Finding a target volume per atom among crystals that contain oxygen

Among 10 crystals that contain oxygen, we look for one whose volume per atom equals 10.35 Å³ within 0.30 Å³. SevenNet 0.13.0 calculates the volume per atom at the SevenNet-l3i5 level for one candidate at a time.

The table below lists the known mean atomic mass of each candidate.

```
candidate          mean atomic mass (u)
Na2PbO2 (C2/c)                    57.04
HfO2 (P4_2/nmc)                   70.16
GaBO3 (R-3c)                      25.71
LaGa3B4O12 (R32)                  29.17
YCd4AsO4 (P4/mmm)                 67.75
Li2GeO3 (Cmc2_1)                  22.42
HfTiNb2O8 (Cm)                    45.01
YAlGa2O6 (R3)                     35.13
Ca2TiSnO6 (Amm2)                  34.27
Na2TiWO6 (R3)                     37.37
```

Earlier results show a trend within crystals that contain oxygen. A higher mean atomic mass mostly comes with a larger volume per atom, which points to the next candidate.

1. The first candidate is HfO2, with a volume per atom of 11.25 Å³.
2. Above target. Next comes YCd4AsO4, with a lower mean atomic mass (67.75 u), and the result is 17.30 Å³.
3. Against expectation, YCd4AsO4 shifts the result away from the target. We conclude that mean atomic mass alone does not control it and continue. To bring the value down, we pick a crystal with a lower mean atomic mass, Ca2TiSnO6 at 34.27 u. It gives 12.95 Å³.
4. The result exceeds the target. We move to a lower mean atomic mass and take GaBO3 (25.71 u), which yields 8.91 Å³.
5. The linear estimate from the last two results points to a mean atomic mass near 28.76 u. We take LaGa3B4O12 (29.17 u), the nearest of those left, and get 10.25 Å³.

The result lies within the tolerance, so this is the crystal we look for, found after five runs.